### Search over pressure for a wanted lattice parameter a of Sr2PtTeO6 (I4/m)

Using VASP with PBE, the search determines the pressure at which the lattice parameter a of Sr2PtTeO6 (I4/m) equals 5.7596 Å, within a tolerance of 0.0040 Å. Calculations are limited to a fixed set of settings, namely 0, 2, 4 and 6 GPa.

A first calculation at 2 GPa yields 5.7298 Å. It is known that pressure usually shortens the lattice parameters. With the value so far too low, the workflow continues on the side this indicates and calculates 0 GPa, which yields 5.7598 Å. This result lies within the tolerance around the target of 5.7596 Å, so the search stops here after two runs.